This section traces a search for the pressure at which the change in volume per atom of TiSi2C3 (P3m1) equals −2.512 %, within 0.300 %, based on PBEsol calculations performed in Quantum ESPRESSO. Calculations are available only at the following settings: 5, 10, 15 and 20 GPa.

Starting at 20 GPa, the result is −9.077 %. Starting from an end setting, the search obtained a value below the target, so only settings on the opposite side remain under consideration. Of these, 15 GPa is taken next and gives −7.135 %. A straight line through the last two runs reaches the target at about 3.1 GPa. The nearest available setting is 5 GPa, which gives −2.621 %. With the result now inside the tolerance, the search ends. It required three runs in all.